At which pressure does the volume per atom of AlB7N8 (Imm2) come to 8.6 Å³, give or take 0.1 Å³? We answer this with LDA runs in CP2K 2026.2. The available settings are limited to 0, 1.5, 3 and 6 GPa, and the answer must be sought among these.

We started at 6 GPa and got 8.2 Å³. 1.5 GPa is the next setting to try, since the current value is too low and pressure lowers the volume per atom. It comes out at 8.8 Å³. Drawing a straight line through the last two points puts the target near 3.0 GPa. So next is 3 GPa: 8.6 Å³. This falls within the tolerance of the target, and the search ends after three runs.

For the record, every run described so far is listed below in the order it was done.

| pressure (GPa) | volume per atom (Å³) |
|---|---|
| 6 | 8.2 |
| 1.5 | 8.8 |
| 3 | 8.6 |